The question here is which of 12 crystals of space group P4mm has a formation energy of -0.3155 eV/atom, within 0.0500 eV/atom, where the formation energy is calculated with rev-vdW-DF2 in VASP 6.6.1 one candidate at a time. The table below collects the mean nearest-neighbour distance for every candidate, taken from earlier calculations.

| candidate | mean nearest-neighbour distance (Å) |
|---|---|
| MgSn5S6 | 2.67 |
| ZnGe2O3 | 2.04 |
| MnZnO2 | 1.98 |
| CaCuSnO3 | 2.10 |
| Cr2PCl | 2.34 |
| Mn2SeS | 2.27 |
| Ni2Pd2SiGe | 2.36 |
| MgSnSe2 | 2.69 |
| CdPbSe2 | 2.80 |
| MgSn3O4 | 2.15 |
| GaTlO2 | 2.07 |
| CdSnBr2O2 | 2.47 |

To pick candidates, we rely on what earlier results for crystals of space group P4mm show: those with a larger mean nearest-neighbour distance mostly also have a higher formation energy.

The search begins with MgSn3O4, at -1.6903 eV/atom.

Because the result is too low, we choose CdPbSe2 next, whose mean nearest-neighbour distance of 2.80 Å is larger. Its value is -0.3074 eV/atom.

That matches the target of -0.3155 eV/atom closely enough, and this crystal is the one the search was after.